The aim was to find the pressure for which B2AsN (P-4m2) has a mean nearest-neighbour distance of 1.7799 Å, to a tolerance of 0.0010 Å. Calculations were carried out with PET-OMat-S in UPET 0.3.1. Runs are available at 0, 2, 4 and 8 GPa and at no other settings.

At 0 GPa, the initial run gave a value of 1.7927 Å.

It is known that pressure usually brings the atoms closer together. With the current value too high, the search moved to 2 GPa, where the result was 1.7860 Å.

From a linear estimate through the last two runs, the target should be reached at roughly 3.8 GPa. At 4 GPa, the closest accessible setting, the value was 1.7795 Å.

With this value inside the tolerance, the search was concluded.